## Locating a target formation energy within crystals that contain tungsten

This search determines which of 10 crystals that contain tungsten reaches a formation energy of -0.47 eV/atom within 0.04 eV/atom. The formation energy is obtained with PBE in Quantum ESPRESSO 7.5, for one candidate per run. For each candidate, the mean nearest-neighbour distance from earlier calculations is as follows.

| candidate | structure | mean nearest-neighbour distance (Å) |
|---|---|---|
| Ca2WN2 | C2/m | 2.12 |
| HfW3Mo2N6 | C2/m | 2.18 |
| Ti3WSi4 | Pmm2 | 2.63 |
| NbWSi4 | Cmmm | 2.66 |
| NbWO4 | P-42_1m | 2.01 |
| ReW3 | P4_2/mmc | 2.59 |
| AgW3 | Cu3Au type | 2.84 |
| TiWN2 | R-3m | 2.13 |
| WMoSi4 | C2/m | 2.61 |
| W4Mo | I4/mmm | 2.75 |

For crystals that contain tungsten, earlier results indicate that mean nearest-neighbour distance and formation energy mostly rise together: a larger mean nearest-neighbour distance goes with a higher formation energy. This relation is used to select candidates.

1. For NbWO4, the first crystal calculated, the formation energy comes out as -2.19 eV/atom.
2. To raise the result, W4Mo is chosen, whose mean nearest-neighbour distance is larger (2.75 Å). Its value is 0.00 eV/atom.
3. The two most recent results, on a straight line, reach the target at a mean nearest-neighbour distance of approximately 2.59 Å. Calculated next: ReW3 (2.59 Å), with 0.12 eV/atom.
4. ReW3 moves the result in the wrong direction. The rule based on mean nearest-neighbour distance does not hold in this case, and the search is continued. To lower the result, HfW3Mo2N6 is chosen, whose mean nearest-neighbour distance is smaller (2.18 Å). Its value is -0.48 eV/atom.

This is the crystal that was looked for. No further candidates are examined.